The aim is to set the biaxial strain in the (0001) plane so that MgSiAs2 (R-3m) reaches a Fermi velocity of 5.7 ×10⁵ m/s, to within 0.1 ×10⁵ m/s. Calculations with PBEsol in VASP are used for this. The available settings are 0, +1, +2 and +3 %. No others can be run.

To begin, we take 0 %. This yields 6.6 ×10⁵ m/s. Starting at an extreme setting gave a value that was too high. Only one direction is now open. The next run uses +1 % and returns 6.2 ×10⁵ m/s.

A linear estimate from the last two points puts the target near +2.3 %. We run at +2 %, the closest setting on offer, and get 5.9 ×10⁵ m/s. A straight line through the last two runs reaches the target at about +2.7 %. The nearest setting available is +3 %. It gives 5.7 ×10⁵ m/s. This is within the tolerance, so the search ends.